This entry records a search among 14 crystals of space group I-42d for one with a minimum optical phonon frequency of 71.11 cm⁻¹, to within 3.00 cm⁻¹. Candidates are calculated one after another using PBE in the unnamed code.

From previous calculations, the following values of the volume per atom are known for the candidates.

| candidate | volume per atom (Å³) |
|---|---|
| Si2PbN4 | 12.06 |
| InCuSe2 | 25.42 |
| GeSn2N4 | 13.86 |
| GaCuTe2 | 28.25 |
| KInSe2 | 34.46 |
| SnS2 | 30.94 |
| Si2GeN4 | 10.36 |
| LiInSe2 | 27.05 |
| ZrSi2N4 | 10.71 |
| InAgSe2 | 28.95 |
| GaCuSe2 | 22.65 |
| LiAgF2 | 13.94 |
| Hf2GeN4 | 13.02 |
| AlAgSe2 | 25.26 |

For crystals of space group I-42d, previous results indicate that the minimum optical phonon frequency is mostly lower when the volume per atom is larger. This is used to order the candidates. First, GaCuTe2 was calculated, giving 56.04 cm⁻¹. As the value is too low, the search moved to a smaller volume per atom, choosing InCuSe2 (25.42 Å³). The calculation gave 56.80 cm⁻¹. The value lies below the target. The next calculation was for GaCuSe2, which has a smaller volume per atom (22.65 Å³), and the result was 62.49 cm⁻¹. Too low. Following the rule of thumb, LiAgF2 was chosen next for its smaller volume per atom of 13.94 Å³, and it gave 23.56 cm⁻¹. The result for LiAgF2 moved away from the target, contrary to the rule of thumb. The volume per atom is evidently not the sole factor. The search continues. As the value is too low, the search moved to a smaller volume per atom, choosing Si2GeN4 (10.36 Å³). The calculation gave 200.84 cm⁻¹. The straight line through the two latest results met the target at a volume per atom of about 12.98 Å³, and Hf2GeN4, at 13.02 Å³, was the nearest candidate left. It gave 72.26 cm⁻¹. The result matches the target of 71.11 cm⁻¹, so this is the crystal that was looked for. The search took six runs.